The question now is at which strain along [001] under uniaxial stress the density of states near the Fermi level of Ca (I4/mmm) reaches 1.51 states/eV per atom, to within 0.01 states/eV per atom. I answer it with PBE calculations in Elk. My calculations are limited to the following settings: -2, -1, 0, +1 and +2 %.

Starting at 0 %, I find 1.47 states/eV per atom. The result lies below the target, and a second run is needed to find the direction. At +2 % it comes out at 1.55 states/eV per atom. A linear estimate based on the last two runs points to about +1.0 %. At +1 %, the nearest available setting, the result is 1.52 states/eV per atom. This is near enough to 1.51 states/eV per atom, and the search is finished.